**Finding the biaxial strain in the (001) plane that gives Ag5Cl4F (I4/mmm) a wanted minimum direct gap**

The task: find the biaxial strain in the (001) plane at which Ag5Cl4F (I4/mmm) has a minimum direct gap of 1.525 eV, to within 0.006 eV. Each run is an r2SCAN calculation in VASP. The choice is limited to -1.2, 0, +1.2 and +2.4 %, the only settings at which runs can be made.

The first run, at 0 %, gives 1.570 eV.

The result lies above the target. A second run at −1.2 % shows which way to go: it gives 1.529 eV. The result is within the tolerance, so no more runs are needed. The search took two runs.